For ZrCuHg2 (F-43m), the question is which biaxial strain in the (001) plane yields a mean nearest-neighbour distance of 2.9000 Å, within 0.0009 Å. The answer is sought through r2SCAN calculations performed with GPAW. Calculations are available only at the following settings: 0, +1, +2 and +3 %.

Starting at +2 %, the value obtained is 2.9089 Å. At this stage the result is too high. It is known that stretching a crystal usually moves its atoms apart. The search therefore moves to +1 %, where the value is 2.9027 Å. The last step went in the right direction but not far enough, so 0 % is tried next. It gives 2.8999 Å. This meets the target within the tolerance. The search concludes after three runs.

The runs described above are collected in the table that follows, ordered as they were performed.

```
strain (%)  mean nearest-neighbour distance (Å)
2                                        2.9089
1                                        2.9027
0                                        2.8999
```